The target is a lattice parameter a of 4.9250 Å for Se2C (rutile), within 0.0300 Å. We calculate with rVV10 in Quantum ESPRESSO 7.5 to locate the pressure that gives it. Runs are available at 0, 1.5, 3, 4.5 and 6 GPa and at no other setting.

We start at 0 GPa and obtain 5.4829 Å. With the value too high, the study turns to the side that the physics favours, because pressure usually shortens the lattice parameters. It runs 1.5 GPa and obtains 5.1780 Å. From the last two runs, a linear estimate puts the target at about 2.7 GPa. The run at 3 GPa, the nearest available setting, returns 5.0388 Å. Drawing a straight line through the last two results places the target near 4.2 GPa. We take 4.5 GPa, the nearest setting we can use, and obtain 4.9448 Å. With this the search reaches 4.9250 Å within the tolerance and stops.